Among 11 crystals of space group C2/m, the aim is to find one whose band gap is 1.7 eV, within 0.1 eV. Each candidate is calculated in turn with optPBE-vdW using VASP 6.6.1. Earlier calculations give the formation energy of each candidate, as listed below.

| candidate | formation energy (eV/atom) |
|---|---|
| YAl2Cu3O6 | -2.33 |
| IrGe | -0.17 |
| SrCa2Te3 | -1.76 |
| Y2AlCu3O6 | -2.45 |
| LaGaAu2O4 | -1.73 |
| ScIn2Cu3O6 | -1.71 |
| CoGe | -0.17 |
| LaInAu2O4 | -1.72 |
| Mg2TaN3 | -1.28 |
| LaScAu2O4 | -2.36 |
| Sc2InCu3O6 | -2.14 |

Earlier results for crystals of space group C2/m show that those with a higher formation energy mostly have a smaller band gap. This guides the choice of the next candidate.

For the first candidate, LaScAu2O4, the result is 2.4 eV. The result is above the target. The next candidate, LaInAu2O4, has a higher formation energy of -1.72 eV/atom and gives 1.3 eV. By a linear estimate from the last two results, the target lies near a formation energy of -1.95 eV/atom. The closest remaining candidate is SrCa2Te3 (-1.76 eV/atom), which gives 1.7 eV. This crystal is the one that was looked for, so the search ends after three runs.